## Target minimum direct gap of SnO (P4/nmm): determination of the biaxial strain in the (001) plane

At which biaxial strain in the (001) plane does the minimum direct gap of SnO (P4/nmm) reach 1.990 eV, within 0.006 eV? Calculations with LDA in FLEUR MaX-R8.1 answer this. All calculations use structures relaxed earlier with rVV10. The choice of setting is restricted to -2, -1, 0, +1 and +2 %.

At 0 %, the first result is 1.959 eV.

Since the result is too low and the direction is not yet known, a second run at +2 % follows, giving 1.891 eV.

The last two runs, joined by a straight line, reach the target at about −0.9 %. The run at −1 %, the nearest setting, yields 1.989 eV.

This meets the target within the tolerance, and no further runs are needed.